This section asks which strain along [100] under uniaxial stress gives Zn6TeS5 (Cm) a volume per atom of 20.649 Å³, within 0.020 Å³, and answers it with PET-OMAD-S calculations in UPET 0.3.1. Calculations can be done at -2, -1, 0, +1 and +2 % and at no other setting.

At 0 %, the first run gives 20.566 Å³. It is known that stretching a crystal usually gives it more volume. With the current value too low, the search continues at +2 %, which yields 20.735 Å³. A straight line through the two latest results crosses the target near +1.0 %. The closest available setting is +1 %, and it yields 20.649 Å³. This agrees with 20.649 Å³ to within the tolerance, and the search is complete.